**Selecting crystals that contain nickel by their density: a worked example**

We search 15 crystals that contain nickel for one with a density of 10.7 g/cm³, within 0.2 g/cm³. One candidate at a time is calculated with r2SCAN in VASP.

For every candidate, the mean atomic mass is already known. It is listed in the table below.

| candidate | mean atomic mass (u) |
|---|---|
| Sr2NiReO6 (I4/m) | 51.6 |
| NiCu (P4/mmm) | 61.1 |
| Co2NiPd2Si10 (Immm) | 44.7 |
| Zr3CoNi2Si3 (P3m1) | 59.4 |
| Ni2CuSi (Heusler) | 52.3 |
| BaSrNi2O4 (Amm2) | 50.8 |
| TiVNiGe (Pmn2_1) | 57.5 |
| Hf3NiSi4 (Pm) | 88.3 |
| NiMo2 (P-3m1) | 83.5 |
| NiF2 (P4_2/mnm) | 32.2 |
| CoNiPdSi6 (Imm2) | 43.6 |
| In6Ni (P4/mmm) | 106.8 |
| Ni5Ge3 (C2/c) | 63.9 |
| NiHg2 (P4/mmm) | 153.3 |
| CoNi3SiPb3 (Pm) | 110.6 |

Earlier results for crystals that contain nickel show that those with a higher mean atomic mass mostly have a higher density. This rule guides the choice of the next candidate. First, NiMo2 is calculated. The result is a density of 9.8 g/cm³. To raise the result, we choose a higher mean atomic mass. The candidate In6Ni (106.8 u) gives 7.6 g/cm³. The result for In6Ni moved away from the target, against the rule of thumb. So the mean atomic mass does not decide everything. The search continues. To raise the result, we choose a higher mean atomic mass. The candidate NiHg2 (153.3 u) gives 13.0 g/cm³. To lower the result, we choose a lower mean atomic mass. The candidate CoNi3SiPb3 (110.6 u) gives 10.8 g/cm³. The value is within the tolerance. This crystal is therefore the one sought, and the search ends after four runs.